# The maximum zone-centre phonon frequency without LO shift of crystals that contain iron and the choice of a crystal

The task is to find which of 12 crystals that contain iron has a maximum zone-centre phonon frequency without LO shift of 327.6 cm⁻¹, within 20.0 cm⁻¹. The maximum zone-centre phonon frequency without LO shift is calculated with r2SCAN in VASP 6.6.1, one candidate at a time.

Before any calculation, we have the mean atomic mass of each candidate, as listed below.

| candidate | structure | mean atomic mass (u) |
|---|---|---|
| MnFe2 | CdI2 type | 55.5 |
| NbFe3 | Fm-3m | 65.1 |
| FeNi | P4/mmm | 57.3 |
| FePd | P4/mmm | 81.1 |
| ZrInFeCo | F-43m | 80.2 |
| FePd | CsCl type | 81.1 |
| FeS2 | Pa-3 | 40.0 |
| FeTe2 | Pnnm | 103.7 |
| GaFe2Pt | F-43m | 94.1 |
| GaFe3 | Fm-3m | 59.3 |
| FeN | zinc blende | 34.9 |
| FeB2 | Pnma | 25.8 |

The choice is guided by what earlier results show for crystals that contain iron: a higher mean atomic mass usually comes with a lower maximum zone-centre phonon frequency without LO shift. First we calculate FeN, which gives 659.3 cm⁻¹. To bring the value down, we move to a higher mean atomic mass and take NbFe3, at 65.1 u. The calculation gives 264.6 cm⁻¹. A straight line through the last two points meets the target at a mean atomic mass of about 60.3 u. The nearest candidate left, GaFe3 with 59.3 u, gives 288.0 cm⁻¹. A linear estimate from the last two results places the target near a mean atomic mass of 49.5 u. The closest candidate left is MnFe2, with 55.5 u. It yields 296.2 cm⁻¹. To bring the value up, we move to a lower mean atomic mass and take FeS2, at 40.0 u. The calculation gives 448.8 cm⁻¹. At this point the search ends without a match. The results so far, together with the rule that guided the search, indicate that the crystal we want should have a mean atomic mass between 40.0 u and 55.5 u. None of the untried candidates falls in that range. The closest result came from MnFe2, at 296.2 cm⁻¹.